The question is which biaxial strain in its plane gives CrMoO6 (single layer) an effective hole mass of 1.10 mₑ, within 0.01 mₑ. Runs at several settings with rSCAN in GPAW answer it. Structural relaxation was done beforehand, with r2SCAN. For reference, the available settings are -1, -0.5, 0, +0.5 and +1 %, and no others.

The search starts at 0 %, with a result of 1.18 mₑ. With the value too high and only one point so far, we add a run at -0.5 %, which gives 1.13 mₑ. A linear estimate from the last two runs puts the target near -0.80 %. The closest setting that can be used is -1 %, and it gives 1.10 mₑ. With this, the target of 1.10 mₑ is reached within the tolerance, and no further runs are needed.

All runs described so far appear in the following table, in the order they were carried out.

\begin{tabular}{lr}
\hline
strain (\%) & hole mass (mₑ) \\
\hline
0 & 1.18 \\
-0.5 & 1.13 \\
-1 & 1.10 \\
\hline
\end{tabular}